The search concerned NiSnAs2 (R3m): at which strain along [11-20] under uniaxial stress would its uniaxial stress be -0.886 GPa, within 0.100 GPa? It was carried out with PET-OMAD-S in UPET 0.3.1. No settings other than -2, -1, +1 and +2 % could be used for the runs.

The first run, at +2 %, gave 1.012 GPa.

Because more stretching needs more tensile stress, and the value up to this point was too high, -1 % was taken as the next setting. It yielded -0.455 GPa.

A straight line through the two most recent runs met the target at roughly -1.9 %. Since -2 % was the nearest available setting, it was taken next. It gave -0.929 GPa.

With this value inside the tolerance, the search was complete after three runs.